It is to be determined at which biaxial strain in the (001) plane the maximum atomic spin moment of MnGa (P4/mmm) is 3.005 μB, with a tolerance of 0.010 μB. LAK calculations in VASP are used for this. The crystal structures had been relaxed with PBEsol before these calculations were made. Runs are possible at 0, +0.5, +1 and +1.5 % and at no other settings.

A first run was made at +0.5 %, giving 3.047 μB.

A second run at 0 % was needed, because the value was too high and one run alone gives no direction. It yielded 3.007 μB. A value of 3.007 μB, obtained at 0 %, meets the target of 3.005 μB, so no further runs were needed after two runs.